Question: which of 8 crystals that contain yttrium has a band gap of 12.5 eV, within 0.1 eV? The band gap is calculated with GLLB-SC in GPAW 26.7.0, one candidate at a time. All calculations use structures relaxed earlier with LDA. Already known for every candidate is its mean atomic mass:

| candidate | structure | mean atomic mass (u) |
|---|---|---|
| Y2InN3 | P-3m1 | 55.78 |
| Y4Te4SeS | Imm2 | 97.71 |
| Y3In5N8 | Cmm2 | 59.55 |
| YSc3In2N6 | C2/m | 44.79 |
| Y2BrNF2 | P-6m2 | 51.62 |
| YInAg2Te4 | I-4 | 116.23 |
| YAlGa2N4 | Pm | 38.92 |
| NaYF4 | R-3m | 31.31 |

In earlier results for crystals that contain yttrium, mean atomic masses and band gaps mostly move in opposite directions. A higher mean atomic mass thus suggests a smaller band gap.

Starting with Y2BrNF2, the calculation gives 5.0 eV. The value falls short of the target, so the choice moves to a lower mean atomic mass. NaYF4 (31.31 u) gives 12.6 eV. This is the crystal sought, and the search stops here after two runs.